The target is a mean nearest-neighbour distance of 2.4306 Å for Li3SbS3 (R-3), with an accepted deviation of 0.0020 Å. The required biaxial strain in the (0001) plane is found from a series of r2SCAN calculations in VASP. No setting other than -2, -1, 0 and +1 % can be used in a run.

Starting at -1 %, the first result is 2.4537 Å. Because stretching a crystal usually moves its atoms apart and the current value is too high, -2 % is chosen for the next run. It yields 2.4315 Å. The target is thereby met within the tolerance, so no further runs are made.